At what share of Pd replaced by Ni does the lattice parameter a of Ti5Pd3Si8 (Pm) come to 6.300 Å, to within 0.006 Å? I looked for it with MACE-MPA-0, run in MACE. The settings available to me are 0, 33.3, 66.7 and 100 %, and nothing in between.

I started at 66.7 %. That gives 6.341 Å. That lies above the target. A second run at 33.3 % was needed to find the direction. It gives 6.371 Å. Wrong direction. At 100 %, on the other side, the result is 6.301 Å. This is close enough to 6.300 Å. The search ends after three runs.

Here are all the runs, in the order I made them.

```
share replaced (%),a (Å)
66.7,6.341
33.3,6.371
100,6.301
```